For C (R-3m), the pressure yielding a volume per atom of 8.597 Å³ to within 0.030 Å³ is sought. rev-vdW-DF2 calculations with Quantum ESPRESSO are used for this purpose. Only the settings 0, 1, 2, 3 and 4 GPa were accessible to the calculations.

The search is started at 0 GPa, where 8.960 Å³ is obtained. The current value was too high. Given that pressure lowers the volume per atom, a run at 1 GPa was carried out, and 8.749 Å³ was found. The target is estimated at roughly 1.7 GPa by a straight line through the last two points. The calculation is performed at the nearest available setting, 2 GPa, giving 8.582 Å³. The tolerance is therefore satisfied, and the search was completed after three runs.